# Ge2Sb2Te5 (Cm): finding the share of Sb replaced by Bi that gives a chosen lattice parameter c

This section determines the share of Sb replaced by Bi at which Ge2Sb2Te5 (Cm) attains a lattice parameter c of 9.725 Å, with a tolerance of 0.008 Å. All runs use PET-OMat-S in UPET 0.3.1. Only the settings 0, 25, 50, 75 and 100 % can be computed.

A first calculation at 100 % gives 9.796 Å.

The opening run sat at one end of the range of settings. Its value is too high. This leaves only the settings on one side. The search continues with 75 %, which yields 9.753 Å.

A straight line through the last two runs reaches the target at about 59 %. The nearest available setting is 50 %, and it gives 9.729 Å.

This value is close enough to the target of 9.725 Å. No further run is needed.